## Search for the strain along [100] under uniaxial stress that gives Ga2In2AsN3 (Pm) a target density

For Ga2In2AsN3 (Pm), the strain along [100] under uniaxial stress is varied until the density equals 6.314 g/cm³ within 0.004 g/cm³. All runs use PET-OMAD-S in UPET 0.3.1. Runs are restricted to the settings -1.5, -0.75, 0, +0.75 and +1.5 %.

First, −1.5 % is tried, giving 6.404 g/cm³.

So far the result is too high. It is known that stretching a crystal usually lowers its density. The next setting was therefore 0 %, which gave 6.359 g/cm³.

A straight line through the last two runs reaches the target at about +1.50 %. The nearest available setting, +1.5 %, gives 6.317 g/cm³.

This is close enough to the target. The search was completed in three runs.